Problem: determine the strain along [111] under uniaxial stress that gives ZnSe (zinc blende) a transverse strain of 0.309 % ± 0.060 %. Method: Stillinger-Weber, as run in LAMMPS. For this question, the available settings are -2, -1, +1 and +2 % only.

At +1 %, the starting point, the result is −0.296 %.

The value so far is too low. Since a crystal that is stretched in one direction usually shrinks across it, the next setting is −1 %, which gives 0.289 %.

This agrees with the target of 0.309 % to within the tolerance, which ends the search after two runs.